The question is which of 9 crystals of space group P-43m has an elastic constant C12 of 141.91 GPa, to within 3.00 GPa. The elastic constant C12 is calculated for one candidate at a time with CP2K at the LDA level.

Earlier calculations give the mean nearest-neighbour distance of each candidate, as listed in the table below.

| candidate | mean nearest-neighbour distance (Å) |
|---|---|
| Al4SbAs3 | 2.477 |
| Zn4Te3Se | 2.515 |
| Ga4SbAs3 | 2.471 |
| In4SbAs3 | 2.651 |
| Si5Sn3 | 2.444 |
| GaIn3As4 | 2.521 |
| Si3C5 | 1.721 |
| Ge5C3 | 2.052 |
| AlIn3N4 | 1.994 |

The choice is guided by earlier results for crystals of space group P-43m, in which the elastic constant C12 is mostly lower where the mean nearest-neighbour distance is larger.

For AlIn3N4, the first crystal calculated, the elastic constant C12 is 132.11 GPa.

The next candidate, Si3C5, has a smaller mean nearest-neighbour distance, namely 1.721 Å, since the last result was too low. Its value is 143.22 GPa.

This is the crystal that was looked for, and no further candidates need be examined.